We look for a band gap of 1.230 eV, within 0.070 eV, among 12 crystals that contain zinc. One crystal is calculated at a time. The method is WC, and the program is FLEUR MaX-R8.1. The crystal structures were relaxed with PBE before these calculations. The table below gives the known mean atomic mass of every candidate.

| candidate | mean atomic mass (u) |
|---|---|
| ScZnTlC2 (P-4m2) | 68 |
| NaEuZn2 (P4/mmm) | 76 |
| ZnCd2Te3 (I-4m2) | 112 |
| Mn2ZnPt (P4/mmm) | 93 |
| ZrZn2 (cubic Laves) | 74 |
| ZnCd2Se3 (I-4m2) | 88 |
| MgZn2Hg3S6 (P3m1) | 79 |
| ZnSnN2 (R-3m) | 53 |
| MgZnO2 (P-4m2) | 30 |
| Mg4ZnO5 (Immm) | 24 |
| ZnGa2 (P4/mmm) | 68 |
| SrZn2N2 (P-3m1) | 49 |

Among crystals that contain zinc, a higher mean atomic mass usually goes with a smaller band gap. The search uses this to pick the next candidate. The first candidate is MgZn2Hg3S6. Its band gap comes out as 0.231 eV. The result is below the target. The next candidate should have a lower mean atomic mass. That is SrZn2N2, at 49 u, which gives 0.414 eV. The last result is too low. A lower mean atomic mass should help, so MgZnO2 (30 u) is calculated. It gives 1.801 eV. The search stops with no crystal found. To fit, a crystal would need a mean atomic mass of at least 30 u and at most 49 u. This follows from the results of three runs and from the rule used to pick candidates. No remaining candidate has such a mean atomic mass. The nearest value came from MgZnO2, which has 1.801 eV.